The aim is to find, among 12 crystals of space group P-1, a crystal whose volume per atom equals 19.212 Å³ to within 0.400 Å³. Candidates are evaluated successively by HSE06+D3 calculations with VASP 6.6.1.

The following table gives the known mean atomic mass for all candidates.

```
candidate       mean atomic mass (u)
PH2C8OF3                          13
TeH2C10O2F4                       19
H15C14SO                           7
PdH12C12N2Cl4                     14
Bi6Te3Se4S2                      134
HC4IN                             27
AsH2C8SF3                         17
HgH14C14N2Cl2O                    15
HC4BrN                            20
H27C17S                            6
Al2Si4O11                         20
HgH4C3I2N                         46
```

Among crystals of space group P-1, previous calculations indicate that a higher mean atomic mass generally accompanies a larger volume per atom, and the selection is made accordingly.

For the first candidate, HC4IN, the calculation yields 15.880 Å³. This result is too low, so a crystal with a higher mean atomic mass is chosen next: HgH4C3I2N, with a mean atomic mass of 46 u. It gives 18.798 Å³. The result being too low, the search proceeds to Bi6Te3Se4S2, whose mean atomic mass of 134 u is higher. It returns 30.421 Å³. The search thus closes without a result. Within the framework of the guiding rule, the results indicate that the wanted crystal should have a mean atomic mass from 46 u to 134 u, a range that contains none of the untried candidates. The closest result, obtained for HgH4C3I2N, was 18.798 Å³.